Using WC in SIESTA 5.4.2, we look for the biaxial strain in the (10-10) plane that brings the mean nearest-neighbour distance of Ga3In2Sb4P (R3m) to 2.584 Å, allowing a tolerance of 0.002 Å. It should be kept in mind that the calculations were restricted to -3, -2, -1 and 0 %.

At 0 %, the initial run returns 2.622 Å. The current value is too high, and the physics offers a clear guide here: stretching a crystal usually moves its atoms apart. Following this, the search turns to -1 %, where the value is 2.609 Å. From a linear estimate based on the last two runs, the target should lie near -2.9 %. A run at the nearest available setting, -3 %, gives 2.584 Å. That result is close enough to the target, so no further runs are needed. In total the search took three runs.